Finding the share of Cl replaced by Br that gives MgCl2 (single layer) the lattice parameter a we want

Our task is to find the share of Cl replaced by Br at which MgCl2 (single layer) has a lattice parameter a of 3.870 Å, within 0.020 Å. We shall do this by running SevenNet-0 calculations in SevenNet. Only the following settings are available for the runs: 0, 25, 75 and 100 %.

We begin at 100 %, which gives 3.918 Å. Our first run sat at one end of the range of settings, and the value it gave was too high. The only way forward is towards the other end, so we try 25 % next and obtain 3.725 Å. If we draw a straight line through the last two results, it meets the target at roughly 81 %. We therefore run at 75 %, the closest available setting, and get 3.840 Å. Neither 75 % nor 100 % gives a result within the tolerance, even though the target of 3.870 Å lies between them and they are adjacent settings. The closest result is 3.840 Å, from 75 %. If we join the two results with a straight line, the target is reached at about 85 %.

To sum up, the following table gathers the runs described so far, listed in the order in which they were done.

| share replaced (%) | a (Å) |
|---|---|
| 100 | 3.918 |
| 25 | 3.725 |
| 75 | 3.840 |